The task is to find which of 10 crystals of space group I-4 has a bulk modulus of 51.39 GPa, within 3.00 GPa. The bulk modulus is calculated for one candidate at a time with HSE06 in the unnamed plane-wave code.

Values of mean nearest-neighbour distance for each candidate, from earlier calculations, are listed below.

```
candidate    mean nearest-neighbour distance (Å)
AlGaSe5                                   2.4536
Ag2AsPN4                                  1.8466
NaCdAgSiS4                                2.3160
LiGa2AgSe4                                2.4680
CdCuAgSiS4                                2.2688
BaSrAgSbO6                                2.1209
Ga2CuAgSe4                                2.4566
ZnAlGaSiAs4                               2.4019
CaMgGaAgSe4                               2.5309
LiCdAgSiS4                                2.2774
```

In earlier results for crystals of space group I-4, mean nearest-neighbour distance and bulk modulus mostly change in opposite directions. Candidates are chosen accordingly.

1. Starting with CaMgGaAgSe4, the result is 45.28 GPa.
2. Since the value is below the target, LiGa2AgSe4 is chosen next for its smaller mean nearest-neighbour distance of 2.4680 Å. It yields 45.76 GPa.
3. Below target. Next is AlGaSe5, with a smaller mean nearest-neighbour distance (2.4536 Å). Result: 20.41 GPa.
4. With AlGaSe5 the deviation increased, against the expected trend. The mean nearest-neighbour distance alone does not account for the result, so further runs follow. Since the value is below the target, NaCdAgSiS4 is chosen next for its smaller mean nearest-neighbour distance of 2.3160 Å. It yields 49.42 GPa.

This crystal is the one sought, and the search ends.